# Searching crystals that contain oxygen for a target maximum zone-centre phonon frequency without LO shift

Calculations with UPET 0.3.1 at the PET-OMat-S level are applied to 16 crystals that contain oxygen, one at a time, to find a crystal whose maximum zone-centre phonon frequency without LO shift is 634 cm⁻¹ within 10 cm⁻¹. The mean nearest-neighbour distance of each candidate is known from earlier calculations and is listed in the following table.

```
candidate           structure  mean nearest-neighbour distance (Å)
TiSnO4                   Cmmm                                 2.00
MgW2P2O10                  P1                                 1.68
TeSeO6                   Pmma                                 1.83
LaCrSO2                P4/mmm                                 2.25
KNbO3        cubic perovskite                                 2.20
Ta2FeBiO8                  Cm                                 2.01
Li2VGaO4                 C2/m                                 2.06
MgZn2CdO4                Amm2                                 2.02
AlRuSb2O6                C2/m                                 1.96
Na2PdGeO4               P-3m1                                 2.12
K2Li8NbVO10                P1                                 1.98
Ba2ZrMnO6              P4/mmm                                 2.19
La2FeO4                I4/mmm                                 2.15
La3Al2FeO9             P4/mmm                                 2.06
Y2MnFeO6                Fm-3m                                 2.06
RuWO4                 P-42_1m                                 1.98
```

The choice of candidates was guided by earlier results for crystals that contain oxygen, in which a larger mean nearest-neighbour distance is mostly accompanied by a lower maximum zone-centre phonon frequency without LO shift. The first candidate is Ta2FeBiO8, whose maximum zone-centre phonon frequency without LO shift comes out as 811 cm⁻¹. Because the last value is too high, La2FeO4 is chosen next for its larger mean nearest-neighbour distance of 2.15 Å, yielding 673 cm⁻¹. The linear estimate points to a mean nearest-neighbour distance of about 2.19 Å, and among the crystals still available Ba2ZrMnO6, at 2.19 Å, lies closest. It gives 627 cm⁻¹. This value matches the target of 634 cm⁻¹ within the tolerance, so this crystal is the one sought.